# Tuning the band gap of Hf2TiS6 (single layer) by biaxial strain in its plane

Objective: find the biaxial strain in its plane at which the band gap of Hf2TiS6 (single layer) reaches 1.399 eV within 0.010 eV. Each run is a GLLB-SC calculation in GPAW 26.7.0. The crystal structures were relaxed beforehand with PBEsol. Runs are available only at the following settings: -0.5, 0, +0.5 and +1 %.

At +1 %, the calculated value is 1.459 eV. The initial run, at the outermost available setting, gave a value that is too high. One side of the range is left. 0 % is tried next and yields 1.330 eV. Assuming a linear dependence between the last two runs gives +0.53 %. The closest setting available, +0.5 %, yields 1.398 eV. This meets the target within the tolerance, which concludes the search.